At what share of Ba replaced by Sr is the volume per atom of BaTiO3 (cubic perovskite) 12.2 Å³, to within 0.1 Å³? We find out with SevenNet-0 calculations in SevenNet. Runs are possible only at 0, 33.3, 66.7 and 100 %.

We start at 33.3 % and get 12.9 Å³. That is too high. One run does not show which way to go, so a second run follows at 0 %. It gives 13.1 Å³.

The result moves further from the target, so we switch to the other side and run at 66.7 %. It yields 12.6 Å³. The last step went the right way but not far enough, so the next run goes on to 100 %. It gives 12.3 Å³. This lies within the tolerance, so the search ends after four runs.